The question to be answered is at which biaxial strain in the (001) plane the minimum direct gap of SeO2 (Pmc2_1) reaches 3.87 eV, within 0.02 eV. It is answered by calculations with PBE+D3(BJ) in Quantum ESPRESSO. Only a limited set of settings is available for the calculations, namely -1, 0, +1 and +2 %.

The first run, at +1 %, gives 3.62 eV.

The value falls short of the target, but one run does not show which way to go. A further run at 0 % is made, and 3.74 eV is obtained.

If the last two points are joined by a straight line, the target is met at roughly -1.1 %. At -1 %, the nearest setting that can be used, the result is 3.86 eV.

Since this lies within the tolerance, no further run is needed.